# Search among crystals that contain tungsten for a target longitudinal speed of sound

The search concerns 9 crystals that contain tungsten, of which one with a longitudinal speed of sound of 6.11 km/s (within 0.05 km/s) is wanted. Each longitudinal speed of sound is calculated separately with PET-OMat-S in UPET 0.3.1.

The table below gives the mean atomic mass, which is known beforehand for each candidate.

```
candidate	mean atomic mass (u)
Cr7W (P2/m)	68.48
ZrV2W3Si3 (Amm2)	92.10
Zr2W2C3 (R3m)	83.74
WMo2C3 (Cm)	68.63
HfVW (Imma)	137.76
TiCuW (P4/nmm)	98.42
MgCdW2O8 (P2)	52.70
Ti3WSi4 (Pmm2)	54.97
ZrHf2W3N6 (P-6)	90.31
```

For crystals that contain tungsten, a higher mean atomic mass has mostly been found together with a lower longitudinal speed of sound. The next candidate is chosen on this basis.

For HfVW, taken first, the longitudinal speed of sound is found to be 4.24 km/s. Too low a value is obtained, so the search moves to a lower mean atomic mass. For ZrHf2W3N6, with 90.31 u, the result is 6.10 km/s. The target value of 6.11 km/s is reached with this crystal, after two runs in total.